**Search for the biaxial strain in the (0001) plane that gives SrSb2O6 (P-31m) a target volume per atom**

The question is at which biaxial strain in the (0001) plane the volume per atom of SrSb2O6 (P-31m) reaches 15.64 Å³, within 0.03 Å³. Calculations with RPBE in SIESTA 5.4.2 answer it. Runs are possible only at the following settings: -3.6, -2.4, -1.2 and 0 %.

A first run at 0 % gives 15.85 Å³. The last result was too high. It follows from physics that stretching a crystal usually gives it more volume. The search accordingly proceeds to -2.4 %. The run gives 15.40 Å³.

The last two results define a straight line. It meets the target near -1.1 %. The next run is at -1.2 %, the nearest available setting, and gives 15.63 Å³. This matches the target of 15.64 Å³ closely enough. The search ends.

The following table gives every run described so far. The rows follow the order in which the runs were made.

| strain (%) | volume per atom (Å³) |
|---|---|
| 0 | 15.85 |
| -2.4 | 15.40 |
| -1.2 | 15.63 |